Which of the crystals of space group P-4m2 that contain nitrogen reaches the wanted effective electron mass

Which of 12 crystals of space group P-4m2 that contain nitrogen has an effective electron mass of 0.623 mₑ, within 0.020 mₑ? The candidates were calculated one at a time with PBE in VASP to answer this. Known from earlier work, the minimum direct gap of each candidate appears in the table below.

```
candidate	minimum direct gap (eV)
ScInN2	1.82
B2PN	0.48
Al2GaInN4	1.62
KLiHfN2	2.56
RbScCdN2	1.32
Ga4P3N	0.51
Cu3Ag3N2	0.61
InBN2	0.68
ScAlN2	2.92
Ga2PN	0.43
AlInB2N4	1.71
RbCaScN2	1.14
```

Among crystals of space group P-4m2 that contain nitrogen, a larger minimum direct gap has mostly gone along with a larger effective electron mass in earlier results, which served as a guide in this search.

The first candidate is InBN2, whose effective electron mass comes out as 0.141 mₑ. To raise the value, the search moves to a larger minimum direct gap and takes ScAlN2 (2.92 eV), which gives 0.635 mₑ. This crystal meets the target within the tolerance and ends the search.